Using r2SCAN+D3(BJ) in GPAW 26.7.0, we searched for the strain along [0001] under uniaxial stress at which the band gap of GaN (wurtzite) came to 2.575 eV, within 0.002 eV. The crystal structures used here had been relaxed beforehand with PBEsol. Because runs were possible at -2, -1, 0, +1 and +2 % only, the search was restricted to this set of settings.

At 0 %, the first calculation gave 2.524 eV.

The value was below the target. Since one run could not show the direction, a second run was made at +1 %, which gave 2.429 eV.

A linear estimate from the last two runs put the target at about −0.5 %. The closest setting available was −1 %, and the run there gave 2.571 eV.

The last step had gone in the right direction but not far enough, so the next run was at −2 %, further on. This gave 2.575 eV.

This was within the tolerance of the target, so the search ended.